## What pressure brings RbAsF6 (R-3) to the wanted lattice parameter a

The task is to find the pressure at which RbAsF6 (R-3) has a lattice parameter a of 5.33 Å, to within 0.03 Å. The lattice parameter a is calculated with PBE in GPAW 26.7.0. Only the settings 0, 3, 6 and 12 GPa are available for the runs, so the answer has to be one of these.

The search begins with a run at 0 GPa, which gives 5.66 Å.
It is known that pressure usually shortens the lattice parameters. Since the value so far is too high, this points the search toward 3 GPa, and that setting gives 5.34 Å.
Since this value lies within the tolerance, no further run is needed.